# Search over pressure for a target lattice parameter a of In2Ge2O7 (C2/m)

The aim was to find the pressure at which the lattice parameter a of In2Ge2O7 (C2/m) reached 6.646 Å, within 0.003 Å. Each run was an r2SCAN calculation in VASP. Runs were possible only at 0, 1.5, 3 and 6 GPa.

At 0 GPa, the first result was 6.707 Å. The last value was too high. The next setting, 3 GPa, was taken from the side indicated by the fact that pressure usually shortens the lattice parameters, and the run gave 6.674 Å. From the last two runs, a linear estimate placed the target near 5.5 GPa. The closest setting that could be used was 6 GPa, where the value was 6.647 Å. Since this lay within the tolerance, the search was complete.

The runs described above are collected in the table below, in the order in which they were performed.

```
pressure (GPa)  a (Å)
0               6.707
3               6.674
6               6.647
```